The search concerned 13 crystals that contain aluminium. A minimum direct gap of 2.071 eV, with a tolerance of 0.100 eV, was to be found, and the candidates were calculated one at a time at the PBE+D3 level with CP2K. Values of mean nearest-neighbour distance from earlier calculations are collected below for all candidates.

| candidate | structure | mean nearest-neighbour distance (Å) |
|---|---|---|
| AlGa2P3 | P3m1 | 2.3707 |
| K2NaAlF6 | Fm-3m | 2.0982 |
| Al2GaN3 | P3m1 | 1.8996 |
| InAlN2 | R3m | 1.9818 |
| AlInCu2Se4 | I-4 | 2.4428 |
| Al6AsP5 | P3m1 | 2.3789 |
| Al2SbP | R3m | 2.4535 |
| AlGaSbP | Pmm2 | 2.4827 |
| Al4Sb2AsP | Pm | 2.4853 |
| AlGa3O6 | R3 | 1.9204 |
| GaAlP2 | R3m | 2.3723 |
| GaAl3As4 | I-42m | 2.4703 |
| Al6GaN7 | R3m | 1.8980 |

Since, for crystals that contain aluminium, a larger mean nearest-neighbour distance has mostly been accompanied by a smaller minimum direct gap in earlier results, candidates are chosen with this in view.

Al2SbP was calculated first, yielding a minimum direct gap of 0.372 eV.

Since the last result was too low, a candidate with a smaller mean nearest-neighbour distance was taken. For K2NaAlF6 (2.0982 Å), 6.896 eV was obtained.

A linear estimate from the last two results indicated a mean nearest-neighbour distance of about 2.3610 Å. The nearest remaining candidate, AlGa2P3 (2.3707 Å), yielded 1.822 eV.

The search was stopped after three runs. As follows from the results collected and the rule applied, the wanted crystal should have a mean nearest-neighbour distance between 2.0982 Å and 2.3707 Å. No candidate in this interval remains to be tried. Of the values obtained, 1.822 eV for AlGa2P3 came closest to 2.071 eV.